**Dependence of the volume per atom of NaTiBrN (R3m) on biaxial strain in the (0001) plane**

For NaTiBrN (R3m), the biaxial strain in the (0001) plane is sought that gives a volume per atom of 16.8 Å³, with a tolerance of 0.1 Å³. All runs use optB86b-vdW in VASP. The available settings are limited to -1.5, 0, +1.5 and +3 %, and each run uses one of these.

The first run is made at 0 % and gives 16.1 Å³. At this stage the result is too low, and stretching a crystal usually gives it more volume. Setting +1.5 % is therefore run next. It gives 16.4 Å³.

On a linear estimate the target lies at about +3.5 %. Of the settings available, +3 % is nearest. It gives 16.8 Å³. With this result inside the tolerance, the search is concluded.